### Setting the energy above the undeformed crystal of GaN (zinc blende) through the biaxial strain in the plane normal to [111]

For GaN (zinc blende), the aim is to find the biaxial strain in the plane normal to [111] at which the energy above the undeformed crystal becomes 9 meV/atom, within 1 meV/atom. This was done with r2SCAN, using the unnamed plane-wave code. I should say that runs are possible at -2.5, -2.08, -1.67, -1.25, -0.83 and -0.42 % and at nothing in between.

The first setting tried was -0.42 %, and it gave 1 meV/atom. Up to now the value is too low. It is known that the energy rises as the crystal is deformed further. Following that, the search moves on to -1.67 %, where the result is 10 meV/atom. That meets the target within the tolerance, so there was no need to go further. In all, the search used two runs.